### Search among films that contain ruthenium by surface energy

Sought is the one among 11 films that contain ruthenium whose surface energy equals 0.70 J/m² within 0.03 J/m². Each candidate is calculated in turn with CHGNet 0.3.0 using the chgnet package. For each candidate, earlier calculations provide the mean nearest-neighbour distance:

```
candidate      crystal structure    film  mean nearest-neighbour distance (Å)
NbAlRu2(110)              P4/mmm   6.5 Å                               2.5977
TiRuO4(010)                 Cmmm   6.7 Å                               1.8877
FeRu(110)              CsCl type  10.5 Å                               2.4864
AgRu(11-20)                 R-3m   9.5 Å                               2.6006
NiRu(11-20)                 R-3m   9.1 Å                               2.4950
ThRu2Ge2(100)             I4/mmm   4.2 Å                               2.5681
ZrRuN2(11-20)               R-3m   5.0 Å                               2.1038
RuWO5(010)                  Amm2   9.8 Å                               1.8980
CeRuPO(100)               P4/nmm   6.0 Å                               2.2778
RuO2(001)                 rutile   9.3 Å                               1.9042
TiTaCoRu(110)               P4mm   4.3 Å                               2.4648
```

In earlier results for films that contain ruthenium, those with a larger mean nearest-neighbour distance were mostly the ones with a higher surface energy. This is used to pick the next candidate. The search begins with RuWO5(010), which gives 0.47 J/m². The next candidate, ZrRuN2(11-20), has a larger mean nearest-neighbour distance (2.1038 Å), as the last result was too low. It gives 0.59 J/m². A straight line through the last two results puts the target at a mean nearest-neighbour distance of about 2.2925 Å. Of the candidates left, CeRuPO(100) comes nearest (2.2778 Å), and it gives 0.89 J/m². No untried candidate has a mean nearest-neighbour distance between 2.1038 Å and 2.2778 Å, which is where the results and the search rule place the wanted crystal. The search therefore stops here. Of the crystals computed, ZrRuN2(11-20) came closest, with 0.59 J/m².